For SiGe2SnO8 (Pm), the strain along [010] under uniaxial stress giving a volume per atom of 9.732 Å³, within 0.009 Å³, was sought. The runs used rigid-ion Morse in LAMMPS 22 Jul 2025. Runs were available for -4.5, -3, -1.5 and 0 %, and only for these.

The first run, at −3 %, gave 9.611 Å³.
The result up to this point was too low, and stretching a crystal usually gives it more volume. The search accordingly moved to −1.5 %, where the value was 9.669 Å³.
Taking a straight line through the previous two runs, the target lay at about +0.1 %. 0 % was the nearest setting available and gave 9.727 Å³.
The result lay within the tolerance of the target, so no further runs were made.

The runs described above are listed below in the order in which they were carried out.

```
strain (%)	volume per atom (Å³)
-3	9.611
-1.5	9.669
0	9.727
```